**Search over biaxial strain in the (001) plane for a target volume per atom of Al4GaInAs6 (C222)**

For Al4GaInAs6 (C222), the question is which biaxial strain in the (001) plane gives a volume per atom of 23.258 Å³ within 0.060 Å³. Each run is a PET-MAD-S 1.6+D3(BJ) calculation in UPET 0.3.1. The answer is limited to the computed settings, which are -1.2, 0, +1.2 and +2.4 %.

The search begins at +2.4 % with a result of 23.911 Å³. The last result is too high. As stretching a crystal usually gives it more volume, the next candidate is 0 %, whose run gives 23.382 Å³. Right direction, not far enough: the next run is at −1.2 %, giving 23.097 Å³. The search ends without a setting that satisfies the tolerance. The results for the neighbours −1.2 % and 0 % lie on either side of 23.258 Å³. The better of the two is 0 %, at 23.382 Å³. Linear interpolation between them suggests a setting of about −0.5 %.

All runs described above are listed below in the order in which they were made.

```
strain (%)	volume per atom (Å³)
2.4	23.911
0	23.382
-1.2	23.097
```